At what pressure does the density of SiGe2C (P-6m2) come to 3.47 g/cm³, within a tolerance of 0.08 g/cm³? Calculations with rev-vdW-DF2 in Quantum ESPRESSO 7.5 are used to find out. Calculations for this entry are available only at 0, 2, 4 and 6 GPa.

Starting at 6 GPa, the calculation gives 5.05 g/cm³. The value so far is too high, and since pressure raises the density, the next setting to try is 2 GPa, which gives 4.86 g/cm³. The last step went the right way but not far enough, so the next run is at 0 GPa, further on, and gives 3.48 g/cm³. With this the result falls inside the tolerance, so no further runs are needed.